Finding the pressure that gives GaInBi2O6 (P-6m2) a chosen lattice parameter c

The aim here is to find the pressure at which GaInBi2O6 (P-6m2) has a lattice parameter c of 12.24 Å, within 0.01 Å. The lattice parameter c was calculated with PBEsol in VASP. Runs could be performed only at 0, 1.5, 3 and 4.5 GPa.

At 0 GPa, the first calculation yields 12.27 Å. Our value is too high. We know that pressure usually shortens the lattice parameters, so the next setting to try is 1.5 GPa, and it yields 12.24 Å. That result lies within the tolerance, so the search stops after two runs.